I searched for the thickness of a hydrogen-capped film with (110) faces at which the calculated minimum direct gap of SiC (zinc blende) equals 2.012 eV within 0.040 eV. All runs used rVV10 in Quantum ESPRESSO 7.5. The crystal structures were relaxed beforehand with a different method, PBEsol. I could run the calculations only at the following settings: 6.2, 9.2, 12.3 and 15.4 Å.

I began at 15.4 Å, which gave 1.889 eV. At the extreme setting used first, the result came out too low. This left settings on one side only, and the following run, at 9.2 Å, gave 2.199 eV. With the target bracketed by 9.2 Å and 15.4 Å, I chose 12.3 Å, which lies in between, and obtained 2.003 eV. With this value inside the tolerance, I ended the search, having made three runs.

For reference, every run mentioned in this article appears in the table below, in the sequence in which it was made.

| thickness (Å) | minimum direct gap (eV) |
|---|---|
| 15.4 | 1.889 |
| 9.2 | 2.199 |
| 12.3 | 2.003 |